## Tuning the strain normal to the plane of TiSiC2 (P3m1) by biaxial strain in the (0001) plane

At what biaxial strain in the (0001) plane does TiSiC2 (P3m1) have a strain normal to the plane of -1.2 %, within 0.3 %? PBE runs in GPAW are used to find out. At -2.4, -1.2, +1.2 and +2.4 % a run is possible, and at no other setting.

The first run, at -2.4 %, gives 2.5 %. The value so far is too high. Since a crystal that is stretched in a plane usually gets thinner across it, the next setting is +1.2 %. It gives -1.4 %. Here the search ends, since the result is within the tolerance.